The task is to find the biaxial strain in the (0001) plane at which the density of CdTe (wurtzite) reaches 5.87 g/cm³, within 0.01 g/cm³. This is determined by calculations with Stillinger-Weber in LAMMPS. Only the settings -3, -2, -1 and 0 % can be run.

A first calculation at 0 % yields 5.79 g/cm³.
Stretching a crystal usually lowers its density, and the value so far is too low. The next run accordingly uses -2 % and yields 5.95 g/cm³.
The linear estimate is -1.0 %. The next run is therefore at -1 %, and it gives 5.87 g/cm³.
This meets the target of 5.87 g/cm³ within the tolerance, and the search stops here.